### Finding the biaxial strain in the (001) plane that gives In2Ge2O7 (Fd-3m) a target band gap

Target: a band gap of 1.31 eV for In2Ge2O7 (Fd-3m), within 0.03 eV. Setting varied: biaxial strain in the (001) plane. Each run is calculated with PBEsol in VASP 6.6.1. The workflow accepts 0, +1.2, +2.4 and +3.6 % as settings and no others.

The first run, at +3.6 %, gives 0.66 eV.
With the first run at an end of the range and its value too low, only one direction is left to explore. The workflow continues with +1.2 %: 1.11 eV.
The linear estimate from the last two runs is about +0.1 %. The run at 0 %, the closest available setting, gives 1.31 eV.
That lies within the tolerance, which ends the search.